Finding the biaxial strain in the (110) plane that gives Si (diamond) a chosen mean nearest-neighbour distance

For Si (diamond), the task is to find the biaxial strain in the (110) plane at which the mean nearest-neighbour distance equals 2.358 Å to within 0.001 Å. The runs below are PBEsol calculations done in Quantum ESPRESSO 7.5. You may choose only among -1, 0, +1 and +2 %, since no other settings can be run.

As a starting point, we take -1 %. The result is 2.335 Å.

We know that stretching a crystal usually moves its atoms apart. With the current value too low, this points to +1 % as the next setting, which gives 2.358 Å. That is close enough to 2.358 Å, and no further runs are needed.